**CaFeSO (Cmc2_1): finding the pressure that gives the wanted lattice parameter a**

We look for the pressure at which the lattice parameter a of CaFeSO (Cmc2_1) reaches 3.71 Å, within 0.01 Å, and answer this with revTPSS calculations in VASP 6.6.1. At present the workflow accepts just the settings 0, 2, 4 and 8 GPa.

Our first run uses 0 GPa and returns 3.75 Å. The current value is too high, and pressure usually shortens the lattice parameters. The next run therefore uses 4 GPa and returns 3.71 Å. This is within the tolerance, so the search ends.